The band gap of MgCdS2 (P3m1) as a function of strain along [11-20] under uniaxial stress

At which strain along [11-20] under uniaxial stress the band gap of MgCdS2 (P3m1) reaches 1.871 eV, within 0.005 eV, is determined below by a series of PBEsol calculations in VASP. The available runs are restricted to the settings -3, -2, -1 and 0 %.

The initial run is made at 0 % and gives 1.898 eV. Because the initial run was made at the extreme setting and its value was too high, the search could continue in one direction only. At −2 % the value is 1.834 eV. The last two results, joined by a straight line, reach the target at roughly −0.8 %. At −1 %, the nearest available setting, the result is 1.869 eV. This lies within the tolerance, and the search is complete after three runs.

A record of all runs, in the sequence performed, is given in the table below.

```
strain (%)  band gap (eV)
0                   1.898
−2                  1.834
−1                  1.869
```